The thickness of a film with (100) faces required for the density of states near the Fermi level of WMoSi4 (C2/m) to reach 0.386 states/eV per atom, within a tolerance of 0.040 states/eV per atom, is located by a series of LDA runs in GPAW. Runs could be performed at 3.9, 7.8, 11.7 and 15.6 Å only.

A value of 0.301 states/eV per atom results from the initial calculation at 15.6 Å.

The value from the first run at an extreme setting was found to be too low, which left settings on one side only. 7.8 Å was taken next and gave 0.505 states/eV per atom.

As the target falls between the values obtained at 7.8 Å and 15.6 Å, the setting 11.7 Å is examined, giving 0.407 states/eV per atom.

The target of 0.386 states/eV per atom is thus met within the tolerance, and no further runs were required.